Question: what biaxial strain in its plane gives GeSnSe4 (single layer) an electron affinity of 5.759 eV, within 0.009 eV? The runs below use LDA as implemented in GPAW. Runs are available at 0, +0.8, +1.6 and +2.4 % and at no other settings.

Run one, at 0 %: 5.697 eV. My first run used the setting at one end of the range, and its result came out too low. That leaves only settings on one side, so I ran +1.6 % next, which gives 5.784 eV.

Fitting a straight line to the last two runs, I expect the target near +1.14 %. The run at +0.8 %, the nearest option, gives 5.741 eV. I found no setting that works. The target of 5.759 eV lies between the results for +0.8 % and +1.6 %, which are neighbours in the list, yet both miss the tolerance. Closest: +0.8 %, with 5.741 eV. Linear interpolation puts the target near +1.13 %.